Using PBEsol calculations in Quantum ESPRESSO 7.5, one crystal at a time, we look among 12 crystals of three elements for a maximum zone-centre phonon frequency without LO shift of 453.2 cm⁻¹, within 20.0 cm⁻¹. The table below lists, for each candidate, the volume per atom obtained in earlier calculations.

\begin{tabular}{lrr}
\hline
candidate & structure & volume per atom (Å³) \\
\hline
Hf2ZnSi & P4/mmm & 17.217 \\
Ti2PtMo & Heusler & 14.966 \\
ZnGeN2 & R3m & 11.499 \\
ScInS2 & R-3m & 21.543 \\
AuIrS2 & R-3m & 18.846 \\
LiPbF3 & cubic perovskite & 11.443 \\
HfNi2Si2 & I4/mmm & 13.233 \\
BaSrCl4 & P4/mmm & 29.573 \\
CsGeI3 & R3m & 41.385 \\
ZnPbS2 & Pmmn & 20.716 \\
LiGa2Pt & Heusler & 14.068 \\
SnPbC2 & P-4m2 & 17.153 \\
\hline
\end{tabular}

For crystals of three elements, earlier results indicate that volume per atom and maximum zone-centre phonon frequency without LO shift mostly run against each other. A larger volume per atom tends to mean a smaller value of maximum zone-centre phonon frequency without LO shift, and we let this steer the search.

The first candidate is BaSrCl4, and its maximum zone-centre phonon frequency without LO shift comes out as 200.2 cm⁻¹. That falls short, so we pick a candidate with a smaller volume per atom, namely SnPbC2 (17.153 Å³), which yields 588.2 cm⁻¹. A linear estimate from the last two points places the target at a volume per atom of roughly 21.474 Å³. We therefore take ScInS2 (21.543 Å³), the nearest of those left, and obtain 315.9 cm⁻¹. From a linear estimate through the last two results, the target should lie at a volume per atom near 19.329 Å³. Of the candidates still open, AuIrS2 at 18.846 Å³ is nearest. It gives 461.9 cm⁻¹. With this result the search ends, since the crystal matches the target of 453.2 cm⁻¹.